For ZnSiO3 (Ibam), the density depends on the biaxial strain in the (001) plane. The aim is to find the setting that gives 3.426 g/cm³ within a tolerance of 0.008 g/cm³, and PET-OMAD-S calculations in UPET 0.3.1 are used for this. Calculations can be carried out at the following settings only: -2.25, -1.5, -0.75 and 0 %.

At 0 %, the calculation yields 3.378 g/cm³. The next setting is fixed by the observation that stretching a crystal usually lowers its density. As the present value is too low, the run is made at -0.75 %. It gives 3.429 g/cm³. This is within the tolerance, and the search is ended.